Which of 8 crystals that contain lanthanum has a band gap of 3.82 eV, within 0.20 eV? To find out, the band gap is calculated with revPBE in FLEUR for one candidate at a time. The atomic positions and cell shapes had already been relaxed with r2SCAN before the present calculations. Before the search begins, the mean atomic mass is known for all candidates. The values are listed below.

| candidate | structure | mean atomic mass (u) |
|---|---|---|
| LaGa2 | P6/mmm | 92.79 |
| KLaSn2O6 | P4/mmm | 51.14 |
| LaBr3 | P6_3/m | 94.66 |
| La2ScAlO6 | C2/m | 44.58 |
| LaI3 | P6_3/m | 129.90 |
| LaCl3 | P6_3/m | 61.31 |
| LaPd2Ge2 | I4/mmm | 99.40 |
| La5Pb3 | P6_3/mcm | 164.52 |

Earlier results for crystals that contain lanthanum show that those with a higher mean atomic mass mostly have a smaller band gap. We use this to guide the choice among the candidates.

Starting with LaBr3, we obtain a band gap of 3.04 eV. To raise the value, the next candidate is LaCl3, with a lower mean atomic mass, namely 61.31 u. Its result is 3.78 eV. Since the result falls within the tolerance, the search ends with this crystal.